We search 8 films with (11-20) faces for an ionisation energy of 2.7 eV, allowing 0.1 eV either way. One candidate at a time, the ionisation energy is calculated with HSE06 in Quantum ESPRESSO 7.5. The crystal structures had been relaxed beforehand with r2SCAN. Earlier calculations give us a starting point: the band gap of each candidate, shown in the table below.

<table>
<tr><th>candidate</th><th>crystal structure</th><th>film</th><th>band gap (eV)</th></tr>
<tr><td>YH2Cl(11-20)</td><td>P6/mmm</td><td>15.2 Å</td><td>1.9</td></tr>
<tr><td>B2PN(11-20)</td><td>R3m</td><td>5.8 Å</td><td>2.1</td></tr>
<tr><td>Al2PN(11-20)</td><td>P3m1</td><td>8.6 Å</td><td>2.0</td></tr>
<tr><td>CaZn2P2(11-20)</td><td>P-3m1</td><td>8.0 Å</td><td>2.0</td></tr>
<tr><td>Al2O3(11-20)</td><td>R3m</td><td>6.0 Å</td><td>5.8</td></tr>
<tr><td>SrZrO2(11-20)</td><td>R3m</td><td>5.5 Å</td><td>0.3</td></tr>
<tr><td>TiSi3C4(11-20)</td><td>P3m1</td><td>6.3 Å</td><td>2.0</td></tr>
<tr><td>AlBN2(11-20)</td><td>P3m1</td><td>7.1 Å</td><td>3.6</td></tr>
</table>

Earlier results for films with (11-20) faces show that those with a larger band gap mostly have a higher ionisation energy as well. We use this to guide the choice among the candidates. First up is AlBN2(11-20). Its ionisation energy is 5.6 eV. We are too high, which points to a crystal with a smaller band gap. With 0.3 eV, SrZrO2(11-20) fits, and it gives 2.7 eV. So this crystal is the one we were searching for, and we can stop here.